### The density of W3MoN4 (Pmm2) as a function of the biaxial strain in the (100) plane

This section asks which biaxial strain in the (100) plane gives W3MoN4 (Pmm2) a density of 14.439 g/cm³, within 0.020 g/cm³. Each run is a PET-MAD-S 1.6 calculation in UPET 0.3.1. The choice is restricted to the settings -0.8, 0, +0.8 and +1.6 %, since runs are possible at these values only.

At +1.6 %, the starting point, the result is 14.165 g/cm³. It is well established that stretching a crystal usually lowers its density. With the current value too low, the sensible next choice is +0.8 %, and it yields 14.310 g/cm³. A linear estimate through the two most recent results points to about +0.09 %. At 0 %, the nearest setting available, we get 14.441 g/cm³. With the result inside the tolerance around the target of 14.439 g/cm³, the search is complete.